The target is a density of 4.9 g/cm³ for LiGaO2 (R-3m), within 0.1 g/cm³. I varied the share of Ga replaced by Al and calculated each setting with PBEsol in VASP. The runs are limited to 0, 33.3, 66.7 and 100 %.

I started at 0 %. That gives 5.1 g/cm³.

My first run sat at the very end of the available settings. Its value came out too high. So the search can only move in one direction. I ran 33.3 % next. The result is 4.6 g/cm³.

I ran out of settings to try. The target of 4.9 g/cm³ is bracketed by 0 % and 33.3 %, which sit next to each other. Neither result is close enough. The best available is 0 %, at 5.1 g/cm³. Drawing a straight line between the two results, the target would fall at about 13 %.